The aim here is to find the biaxial strain in the (110) plane at which the volume per atom of Ba2PrSbO6 (Fm-3m) reaches 16.668 Å³, within 0.020 Å³. Calculations with SevenNet-l3i5 in SevenNet provide the answer. Because runs can only be performed at 0, +0.8, +1.6 and +2.4 %, the question comes down to choosing among these settings.

To begin with, a run at 0 % gives 16.523 Å³.

It is known that stretching a crystal usually gives it more volume. Since the value found so far is too low, the search shifts accordingly to +0.8 %, where the result is 16.677 Å³. With that, the target of 16.668 Å³ is met within the tolerance, and two runs turned out to be enough.